Goal: find which of 8 crystals that contain gallium has a minimum direct gap of 0.8 eV, within 0.1 eV. We calculate the minimum direct gap one candidate at a time with r2SCAN in VASP.

The table lists the volume per atom of every candidate, taken from earlier calculations.

```
candidate,volume per atom (Å³)
AlGa2Ag3O6 (C2/m),11.7
TiZnGaIr (F-43m),14.4
MgScGa (half-Heusler),22.3
AlGaIn6Se8 (Amm2),28.3
ScAlGaN3 (P3m1),9.7
GaInP2 (Pmn2_1),22.8
Al3Ga2Sb4P (R3m),27.3
GaSnF5 (Immm),15.8
```

Within crystals that contain gallium, earlier results show that a larger volume per atom mostly means a smaller minimum direct gap. The search relies on this rule for these crystals only.

We start with ScAlGaN3 and get 2.4 eV. The result lies above the target. Next is TiZnGaIr, whose volume per atom is larger (14.4 Å³), and it yields 0.7 eV. The result meets the target of 0.8 eV, so this crystal is the answer.